Matching a set band gap within crystals that contain aluminium

The aim is to find, among 13 crystals that contain aluminium, one with a band gap of 4.51 eV, within 0.09 eV. Candidates are calculated one by one with PBE0@PBE in GPAW 26.7.0. All calculations start from structures previously relaxed with PBEsol. The table below lists the mean atomic mass already known for each candidate.

| candidate | structure | mean atomic mass (u) |
|---|---|---|
| AlGa2InP4 | I-42m | 50.6 |
| Al2GaP3 | Imm2 | 36.1 |
| Al2GaP3 | I-4m2 | 36.1 |
| Al2GaInSe6 | Pm | 71.2 |
| Al3Ga3As5P | Cm | 58.0 |
| Al2GaInS6 | P-3m1 | 43.1 |
| Al4Bi2O9 | Pbam | 44.7 |
| Al2GaP3 | C222 | 36.1 |
| ZrAl2PbO6 | P4/mmm | 44.8 |
| AlGaB2N4 | Amm2 | 21.8 |
| AlInP2 | P3m1 | 50.9 |
| YAl3N4 | P3m1 | 28.2 |
| Al2Se3 | Cc | 58.2 |

Earlier results for crystals that contain aluminium show that those with a higher mean atomic mass mostly have a smaller band gap. This guides the choice.

Starting with Al2GaInS6 gives a band gap of 2.45 eV.

The result falls short of the target. Next is a crystal with a lower mean atomic mass, AlGaB2N4 (21.8 u), which gives 5.08 eV.

A straight line through the last two results puts the target at a mean atomic mass of about 26.4 u. Of the remaining candidates, YAl3N4 comes nearest, with 28.2 u. It gives 4.15 eV.

The search stops here with no match. For the mean atomic mass, the results so far and the search rule give a range of 21.8 u to 28.2 u, which contains no untried candidate. In total, three runs were made, and the closest was YAl3N4 with 4.15 eV.